We search among 11 crystals of three elements for a crystal with a maximum zone-centre phonon frequency without LO shift of 714.49 cm⁻¹, within 20.00 cm⁻¹. We calculate the maximum zone-centre phonon frequency without LO shift for one candidate at a time with SevenNet-0+D3(BJ) in SevenNet. The table below gives the volume per atom of every candidate from earlier calculations.

| candidate | volume per atom (Å³) |
|---|---|
| NaTaO3 (cubic perovskite) | 12.5 |
| Sc4InN5 (Immm) | 11.4 |
| AlGaO3 (R3c) | 9.2 |
| CuAgCl2 (P-4m2) | 22.1 |
| AlAuSe2 (Pmn2_1) | 23.5 |
| ZnSnSe2 (R3m) | 26.9 |
| CaInAs (P3m1) | 26.4 |
| ZnSnN2 (P2_1/c) | 14.3 |
| Sn3Se4S2 (Cm) | 23.9 |
| LiNbS3 (R3c) | 18.8 |
| Au2SO4 (Fddd) | 16.6 |

The choice of candidates follows a trend seen in earlier results for crystals of three elements. In these, a larger volume per atom usually comes with a lower maximum zone-centre phonon frequency without LO shift.

We start with ZnSnN2 and obtain a maximum zone-centre phonon frequency without LO shift of 637.33 cm⁻¹.

The value falls short of the target. We therefore choose NaTaO3, whose volume per atom is smaller at 12.5 Å³, and obtain 575.63 cm⁻¹.

With NaTaO3, the value moves the wrong way, which shows that factors besides the volume per atom matter. We proceed with further candidates. A smaller volume per atom should raise the result, so we calculate AlGaO3, with 9.2 Å³, and find 703.70 cm⁻¹.

The crystal thus meets the target of 714.49 cm⁻¹, and no further candidate is needed.